### Search over share of Hf replaced by Zr for the electronic permittivity of HfO2 (Pca2_1)

Question: at which share of Hf replaced by Zr does the electronic permittivity of HfO2 (Pca2_1) reach 5.321, within 0.020? The answer is obtained from PBEsol calculations in the unnamed plane-wave code. Calculations are available only at 0, 25, 50, 75 and 100 %.

An initial calculation at 0 % gives 5.131. Run 1 was placed at a boundary setting and returned a value below the target. All remaining candidates lie on one side of it. The next run, at 25 %, returned 5.230. By a linear estimate from the two latest runs, the target lies at about 48 %. The run is made at 50 %, the nearest possible setting, and gives 5.329. This satisfies the tolerance for the target value 5.321, and the search ends after three runs.